The aim is to find, among 11 crystals that contain gallium, a crystal whose mean nearest-neighbour distance is 2.676 Å to within 0.009 Å. The mean nearest-neighbour distance was computed with PBE+D3 in SIESTA 5.4.2, one candidate at a time.

Before the search, the mean atomic mass of each candidate was already available. It is listed below.

```
candidate,structure,mean atomic mass (u)
LiGaTe2,I-42d,83.0
GaInSb2,R3m,107.0
Al2GaInAs3P,Amm2,61.8
GaSe,P6_3mc,74.3
AlGaSbP,P3m1,62.4
Al2GaInO6,R3,33.5
AlGa2InAs4,P3m1,72.6
Ga3In2As5,C2,81.3
AlGa3Sb4,P-43m,90.4
AlGaInAs3,Cm,72.7
AlGa4SbAs4,I-4m2,72.7
```

Earlier results for crystals that contain gallium show that those with a higher mean atomic mass mostly have a larger mean nearest-neighbour distance. We use this to guide the choice of candidates.

A first calculation for GaInSb2 gives 2.733 Å. The value lies above the target. A crystal with a lower mean atomic mass is therefore next: AlGa3Sb4, whose mean atomic mass is 90.4 u. It gives 2.683 Å. This crystal is the one we were looking for, and the search ends here.